Our question is which of 12 single layers has an effective hole mass equal to 0.340 mₑ, within a tolerance of 0.040 mₑ. We answer it by calculating one candidate at a time, with rev-vdW-DF2 in VASP 6.6.1. Earlier calculations have already given the minimum direct gap of every candidate. These values are collected in the following table.

<table>
<tr><th>candidate</th><th>minimum direct gap (eV)</th></tr>
<tr><td>GeAs</td><td>1.4</td></tr>
<tr><td>WMoTe4</td><td>1.1</td></tr>
<tr><td>ZrHfSe4</td><td>0.5</td></tr>
<tr><td>Pt2SnSe4S2</td><td>1.7</td></tr>
<tr><td>AlSe</td><td>2.7</td></tr>
<tr><td>BiIO</td><td>1.9</td></tr>
<tr><td>GeSnSb4Te8</td><td>0.8</td></tr>
<tr><td>TlF</td><td>3.6</td></tr>
<tr><td>BiClO</td><td>3.4</td></tr>
<tr><td>W2TeS3</td><td>1.6</td></tr>
<tr><td>HfSe2</td><td>1.4</td></tr>
<tr><td>In2SbCl</td><td>1.1</td></tr>
</table>

It helps to know a trend seen in earlier results for single layers: a larger minimum direct gap usually comes with a larger effective hole mass. We rely on this trend when picking candidates.

The first candidate is TlF, with a calculated effective hole mass of 1.055 mₑ. The result exceeds the target. Following the rule of thumb, we move to a smaller minimum direct gap and calculate AlSe, whose minimum direct gap is 2.7 eV. The result is 0.812 mₑ. Because this is too high, the next run is for Pt2SnSe4S2, a crystal with a smaller minimum direct gap (1.7 eV). It yields 0.945 mₑ. Here the rule of thumb fails: the result for Pt2SnSe4S2 is further from the target. The minimum direct gap is a useful guide, but not a complete one. Since the value is too high, the next candidate should have a smaller minimum direct gap. We take ZrHfSe4 (0.5 eV) and find 0.173 mₑ. If we draw a straight line through the last two results, we expect the target near a minimum direct gap of 0.8 eV. The closest remaining crystal is GeSnSb4Te8 (0.8 eV), which yields 0.371 mₑ. This is the crystal we were looking for, and the search ends here after five runs.